**Finding a target density among crystals of space group I-42m**

Which of these 10 crystals of space group I-42m has a density of 5.4 g/cm³, to within 0.1 g/cm³? We find out by calculating candidates one after another with PBEsol in VASP.

We already have the mean atomic mass for all candidates, as shown in the table.

```
candidate   mean atomic mass (u)
Pd4Se3O                     84.8
MgZn3S4                     43.6
Mg2GaCuTe4                  86.5
Cs3NbO8                     51.6
GaCd2AgSe4                  89.8
HfBeAg2S4                   66.4
TlCd2AgSe4                 106.6
Zr3HfSe8                    90.3
InCd2AgSe4                  95.4
CaCu2SnSe4                  75.2
```

For crystals of space group I-42m, earlier results point to a trend: the mean atomic mass and the density mostly rise together. So a higher mean atomic mass suggests a higher density, and we pick accordingly.

The first candidate is Pd4Se3O, and its density comes out at 7.7 g/cm³. Above target, so on to MgZn3S4, where the mean atomic mass is lower (43.6 u). It gives 3.6 g/cm³. The straight line through the two most recent results hits the target at about 61.7 u in mean atomic mass. Nearest remaining is HfBeAg2S4, at 66.4 u, giving 5.4 g/cm³. The search is done, since this crystal is the match. Total: three runs.